# Screening crystals of the WC type for a chosen lattice parameter c

The aim was to find, among 11 crystals of the WC type, one whose lattice parameter c is 3.47 Å to within 0.10 Å. I used PBE in GPAW 26.7.0 and calculated one candidate at a time. The mean atomic mass of each candidate is already known and is listed below.

| candidate | mean atomic mass (u) |
|---|---|
| IrRu | 147 |
| AuPt | 196 |
| ZrS | 62 |
| WSi | 106 |
| VC | 31 |
| AlNi | 43 |
| MoSb | 109 |
| ZnCd | 89 |
| WC | 98 |
| LuHf | 177 |
| FeCo | 57 |

Among crystals of the WC type, earlier results show that those with a higher mean atomic mass mostly have a larger lattice parameter c. I used this to guide the choice.

1. My first calculation was for MoSb. The result is 3.60 Å.
2. Since the result is too high, the next candidate has a lower mean atomic mass. I chose WC (98 u), which gives 2.85 Å.
3. A straight line through the last two results puts the target at a mean atomic mass of about 107 u. Of the remaining candidates, WSi comes nearest, at 106 u. It gives 3.52 Å.

This is the crystal sought, with a value that matches 3.47 Å within the tolerance.